Reaching a wanted longitudinal speed of sound in Si2GeN4 (I-42d): a scan of the share of Si replaced by Sn

Calculations with SevenNet-l3i5 in SevenNet are used to find the share of Si replaced by Sn at which Si2GeN4 (I-42d) has a longitudinal speed of sound of 6.06 km/s, to within 0.10 km/s. The choice is limited to 25, 50, 75 and 100 %, because runs were possible only at these settings.

The search begins at 100 %, and the result there is 5.78 km/s. With the first run at the limit of the range and its value too low, only the settings on the far side were left to try. 50 % came next and gave 7.23 km/s. Since the results at 50 % and 100 % are on opposite sides of the target, 75 % is tried next and gives 6.26 km/s. Settings 75 % and 100 % are neighbours, and their results bracket 6.06 km/s. Since neither result falls within the tolerance, no setting was found. The closest result, 6.26 km/s, belongs to 75 %. A linear estimate places the target at about 85 %.